**Mean nearest-neighbour distance of Co6Ni5Rh (P3m1) as a function of strain along [0001] under uniaxial stress**

For Co6Ni5Rh (P3m1), the strain along [0001] under uniaxial stress is varied until the mean nearest-neighbour distance reaches 2.4643 Å, within 0.0010 Å. Each value comes from MACE-MPA-0 in MACE 0.3.16. Runs are only possible at the settings -0.8, 0, +0.8 and +1.6 %.

The first run, at 0 %, gives 2.4732 Å. The value so far is too high. Since stretching a crystal usually moves its atoms apart, the next setting is -0.8 %, which gives 2.4637 Å. This meets the target of 2.4643 Å within tolerance, and the search ends after two runs in total.